Goal: a mean nearest-neighbour distance of 2.6397 Å for Zr2CoAg (Amm2), within 0.0009 Å, by choice of biaxial strain in the (010) plane. The runs are done with PBE in VASP. Only the settings -1.5, -1, -0.5 and 0 % are available for runs.

A first run at 0 % returns 2.6521 Å. It is known that stretching a crystal usually moves its atoms apart. The value so far is too high, so the next run uses −0.5 %, with a result of 2.6456 Å. The linear estimate from the last two runs is about −0.95 %. We use the closest setting, −1 %, and get 2.6391 Å. The result lies within the tolerance, and the target of 2.6397 Å is met after three runs.